The question was at which biaxial strain in the (0001) plane the density of Sc2GaInO6 (R3) would come to 5.518 g/cm³, with a tolerance of 0.010 g/cm³. Calculations with PBEsol in VASP 6.6.1 were used to answer it. Runs were limited to -3.6, -2.4, -1.2 and 0 %, and the answer was sought among these settings only.

The search began with a run at -1.2 % and a result of 5.449 g/cm³.

The next setting followed from physics: stretching a crystal usually lowers its density. As the value was too low, we ran -2.4 %, which gave 5.518 g/cm³. That met the target: at -2.4 %, the result was 5.518 g/cm³, after two runs in total.